**Searching among crystals that contain oxygen for a target volume per atom**

Using VASP with SCAN+rVV10, we calculate the volume per atom of one candidate at a time until one of the 10 crystals that contain oxygen comes within 0.3 Å³ of 20.0 Å³.

Here are the candidates together with their known mean atomic mass.

| candidate | mean atomic mass (u) |
|---|---|
| Bi2TeO2 (I4/mmm) | 115.5 |
| HfCdO3 (R-3) | 67.8 |
| SrCaTiPtO6 (I-4) | 46.7 |
| Ba2LuSbO6 (Fm-3m) | 66.7 |
| ScVO4 (I4_1/amd) | 26.6 |
| Si2SnO6 (C2) | 30.1 |
| BiVO4 (I4_1/amd) | 54.0 |
| Ca2TiPtO6 (I4/m) | 41.9 |
| CaO (rock salt) | 28.0 |
| Ba4SrO5 (I4/m) | 71.7 |

We can use what is known about crystals that contain oxygen. In earlier results, those with a higher mean atomic mass mostly had a larger volume per atom, and we choose the next candidate accordingly.

The first candidate is BiVO4, and its volume per atom comes out as 14.2 Å³. Too low. We therefore choose Bi2TeO2, with a higher mean atomic mass of 115.5 u, and obtain 20.1 Å³. This result agrees with 20.0 Å³ within the tolerance, and the search ends with this crystal after two runs.